## Which of the crystals of space group P3m1 has the wanted elastic constant C44?

Which of 14 crystals of space group P3m1 has an elastic constant C44 of 73 GPa, to within 2 GPa? We calculate the elastic constant C44 for one candidate at a time, using PBE in GPAW. From earlier calculations we have the mean nearest-neighbour distance for each candidate. These values are shown below.

| candidate | mean nearest-neighbour distance (Å) |
|---|---|
| MgCd3Te4 | 2.8420 |
| Zn3CdTe4 | 2.6922 |
| Ga2BP3 | 2.1862 |
| K2Pb2SbP | 3.0564 |
| Zn2CdTeSe2 | 2.5608 |
| LiGaS2 | 2.3154 |
| Zn2CdTe3 | 2.6982 |
| GeSn2Te2Se | 2.9416 |
| MgZnSe2 | 2.5161 |
| ZnCd2SeS2 | 2.5064 |
| MgCd3S4 | 2.5243 |
| TaNbC | 2.1958 |
| La2LuYO6 | 2.3116 |
| SiPbC2 | 2.0259 |

For crystals of space group P3m1, earlier results indicate that mean nearest-neighbour distance and elastic constant C44 mostly run against each other. A larger mean nearest-neighbour distance tends to mean a smaller value of elastic constant C44, and we let this steer the search. We start with Zn3CdTe4, for which the calculation gives 17 GPa. The value lies below the target, so the next candidate should have a smaller mean nearest-neighbour distance. We take Ga2BP3, with 2.1862 Å, and obtain 55 GPa. We are below the target and therefore move to a smaller mean nearest-neighbour distance. For SiPbC2, at 2.0259 Å, we find 72 GPa. With this result the search ends, since the crystal matches the target of 73 GPa.